Here 11 crystals of space group Pmma are searched for a bulk modulus of 107.94 GPa, within 9.00 GPa, with one candidate at a time calculated by PET-OMAD-S in UPET. The table below summarises the volume per atom of the candidates, known from earlier calculations.

```
candidate  volume per atom (Å³)
PtMo                     14.857
SiGe                     21.237
Nb3W                     17.034
Pt2SiGe                  15.096
TaPt                     15.923
TaMoN2                   10.133
HfTiW2O8                 11.307
CdAu                     18.158
OsRe                     14.199
ZrHfV2Re2                16.432
IrMo                     14.525
```

The choice is guided by earlier results for crystals of space group Pmma: in these, a larger volume per atom mostly comes with a lower bulk modulus.

The search starts with HfTiW2O8, which gives 233.32 GPa.

With the result above the target, TaPt is chosen for its larger volume per atom of 15.923 Å³. It gives 252.98 GPa.

With TaPt, the result moved further from the target, against the guide, so the volume per atom alone does not settle the matter. The search goes on. Next, because the value is too high, comes SiGe, whose volume per atom of 21.237 Å³ is larger. Its result is 76.40 GPa.

With the result below the target, CdAu is chosen for its smaller volume per atom of 18.158 Å³. It gives 108.85 GPa.

Since this is within the tolerance of the target value, this crystal is the one that was looked for, found after four runs.